This section determines the pressure at which the lattice parameter a of LaFeO3 (cubic perovskite) reaches 3.8313 Å, within 0.0020 Å. The question is answered by calculations with PBE in VASP. Results can be obtained at 0, 2, 4 and 6 GPa, and at no other settings.

The starting point is 0 GPa, which gives 3.8689 Å. The result so far is too high. The relation that pressure usually shortens the lattice parameters determines the side on which the search continues, and the calculation at 4 GPa yields 3.8318 Å. The value falls within the accepted tolerance, which brings the search to an end after two runs.